**Identification of a crystal with a specified minimum direct gap among crystals that contain lithium**

From a set of 11 crystals that contain lithium, a crystal with a minimum direct gap of 2.16 eV, within 0.10 eV, is to be found by successive PBE+D3(BJ) calculations with VASP.

Below, the candidates are given with the volume per atom known from earlier calculations.

| candidate | volume per atom (Å³) |
|---|---|
| LiAlI4 (P-4m2) | 33.096 |
| LiHf2CuSe5 (Cmcm) | 21.184 |
| LiInH2F2 (R3m) | 11.056 |
| Li2Be2SeC (P4mm) | 10.602 |
| LiInPCl (R3m) | 22.248 |
| Li2MgO2 (P-3m1) | 8.309 |
| LiAgS (Cmcm) | 17.579 |
| LiInP2O6 (C2) | 11.895 |
| LiAuICl (Pmm2) | 26.148 |
| LiSbBr2F2 (Pmn2_1) | 19.850 |
| LiAsI4 (C2/m) | 32.269 |

For crystals that contain lithium, it is known from earlier results that the minimum direct gap is mostly smaller where the volume per atom is larger. This relation is applied when candidates are chosen.

The first candidate, LiInH2F2, yields a minimum direct gap of 2.82 eV.

The value exceeds the target, so a candidate with a larger volume per atom is chosen. For LiAgS (17.579 Å³), 1.86 eV is obtained.

The result lies below the target, and the next candidate is therefore LiInP2O6, whose volume per atom is smaller at 11.895 Å³. A value of 2.58 eV is obtained.

The search was concluded without a match. Based on the results obtained and the selection rule applied, the sought crystal is expected to have a volume per atom between 11.895 Å³ and 17.579 Å³, but no untried candidate falls within this interval. The closest result, 1.86 eV, was obtained for LiAgS.